I tried to determine the biaxial strain in the (0001) plane at which Cd2SeS (R3m) reaches a volume per atom of 26.71 Å³, allowing a deviation of 0.04 Å³. All runs were done with SevenNet-l3i5+D3(BJ) in SevenNet 0.13.0. My calculations are limited to the settings -3, -2, -1 and 0 %.

I began with a run at 0 %, which gave 26.97 Å³.

The value so far was too high. Since stretching a crystal usually gives it more volume, I moved to -1 %, which gave 26.70 Å³.

Because this result is within the tolerance of the target, I did not need any further runs.